# The mean nearest-neighbour distance of SiSn (zinc blende) as a function of the biaxial strain in the (111) plane

This part of the report searches for the biaxial strain in the (111) plane that gives SiSn (zinc blende) a mean nearest-neighbour distance of 2.6321 Å, within 0.0003 Å, based on calculations with PET-OMat-S in UPET 0.3.1. Only the settings -0.75, 0, +0.75 and +1.5 % were available for the runs.

The search begins at 0 %, where the result is 2.6290 Å. Physics gives a clear hint here: stretching a crystal usually moves its atoms apart. With the value too low, the next setting to try was +0.75 %, and it produced 2.6310 Å. A linear estimate from the last two runs puts the target near +1.16 %, so I chose the nearest available setting, +1.5 %, where the result is 2.6327 Å. Neither +0.75 % nor +1.5 % meets the tolerance, although the target of 2.6321 Å lies between their results and the two settings are neighbours. The closest result is 2.6327 Å, from +1.5 %. Drawing a straight line between both results gives about +1.24 % for the target.